## The volume per atom of crystals of space group Pm and the search for a set value

The task: find, among 9 crystals of space group Pm, one with a volume per atom of 26.937 Å³, to within 0.200 Å³. Each candidate is calculated separately with GFN1-xTB in tblite 0.8.0. The mean atomic mass is already known for each candidate. The table lists it.

| candidate | mean atomic mass (u) |
|---|---|
| AlGaInBP4 | 43.3 |
| Ga3InP4 | 56.0 |
| B12Bi2SbAs3P6 | 45.0 |
| Al3InAs3P | 56.4 |
| AlGa5As5N | 63.7 |
| ZrMoS5 | 49.6 |
| Al3BAs2P2 | 37.9 |
| Si3GeSn4 | 79.0 |
| Al6As5P | 47.3 |

In crystals of space group Pm, mean atomic mass and volume per atom mostly rise together: a higher mean atomic mass goes with a larger volume per atom. Earlier results show this, and we use it here.

The first candidate is AlGa5As5N. Its volume per atom comes out at 21.468 Å³.

This is too low. So the next crystal should have a higher mean atomic mass. We take Si3GeSn4, with mean atomic mass 79.0 u. It gives 27.063 Å³.

That matches the target. The search stops here.